The question is at which share of Al replaced by Ga the volume per atom of ScAl2InO6 (R3) reaches 11.117 Å³, within 0.040 Å³. We answer it with PBE calculations in Quantum ESPRESSO 7.5. Only 0, 25, 50, 75 and 100 % are possible settings for a run here.

The first run, at 50 %, gives 10.765 Å³. This is below the target, and one run is not enough to know which way to move. At 25 % the result is 10.537 Å³.

A linear estimate through the last two runs points to about 89 %. We run the nearest setting, 100 %, and obtain 11.216 Å³. The runs at 50 % and 100 % enclose the target. A run at 75 %, between them, gives 10.996 Å³. The two neighbouring settings 75 % and 100 % give results on either side of 11.117 Å³, and both are outside the tolerance. 100 % is the nearer of the two, with 11.216 Å³. If we connect the two results with a straight line, it meets 11.117 Å³ at about 89 %.